## Searching crystals of space group P3m1 for a given density

Our target is a density of 9.541 g/cm³, within 0.200 g/cm³, among 9 crystals of space group P3m1. The density is calculated one crystal at a time with r2SCAN in the unnamed code.

The table below gives the mean atomic mass of each candidate, which is known beforehand.

| candidate | mean atomic mass (u) |
|---|---|
| MgCd3Se2S2 | 72.95 |
| LaScO3 | 46.37 |
| Hf3Al2WC2 | 99.66 |
| YNbBe2SiGe | 50.09 |
| ZrHf2VN4 | 69.40 |
| MgCd7O8 | 58.70 |
| HfMoPC | 79.36 |
| CaTiN2 | 28.99 |
| AgIrRuMo | 124.28 |

Among crystals of space group P3m1, a higher mean atomic mass mostly goes with a higher density, according to earlier results. That helps us pick the next candidate.

The first candidate is AgIrRuMo, and its density comes out as 13.707 g/cm³.

Since the result is above the target, we pick HfMoPC, with a lower mean atomic mass of 79.36 u. Result: 9.588 g/cm³.

This crystal meets the target, and we stop after two runs.